Search for the biaxial strain in the (110) plane that gives TiH2 (fluorite) the wanted density of states near the Fermi level

Using GPAW with PBEsol, a series of runs for TiH2 (fluorite) was made to locate the biaxial strain in the (110) plane that gives a density of states near the Fermi level of 0.55 states/eV per atom to within 0.01 states/eV per atom. Before these calculations, the structures had been relaxed with PBE. Runs are restricted to -2.25, -1.5, -0.75 and 0 %.

Starting at -1.5 %, the calculation yields 0.50 states/eV per atom. To see which way to move from a value that is too low, the setting is changed to 0 %, where the result is 0.58 states/eV per atom.

From a straight line through the two most recent results, the target should be met at roughly -0.56 %. At -0.75 %, the nearest available setting, the result is 0.55 states/eV per atom. This lies within the tolerance, so the search ends here.

The table below collects every run from the preceding text, in the order of execution.

| strain (%) | DOS within 0.2 eV of the Fermi level (states/eV per atom) |
|---|---|
| -1.5 | 0.50 |
| 0 | 0.58 |
| -0.75 | 0.55 |